**Strain along [110] under uniaxial stress as a control parameter for the uniaxial stress of Sn2Pb3Te3Se2 (I4mm)**

For Sn2Pb3Te3Se2 (I4mm), the strain along [110] under uniaxial stress required to bring the uniaxial stress to -3.6 GPa, within 0.3 GPa, was established by a series of PET-MAD-S 1.6 calculations with UPET 0.3.1. Only the settings -3, -1.5, +1.5 and +3 % could be sampled in the calculations.

A value of -1.7 GPa resulted from the initial run at -1.5 %. The value obtained so far was too high. Since more stretching needs more tensile stress, the search moved to -3 %, which gave -3.6 GPa. Agreement within the tolerance was thereby reached after two runs, and the search was ended.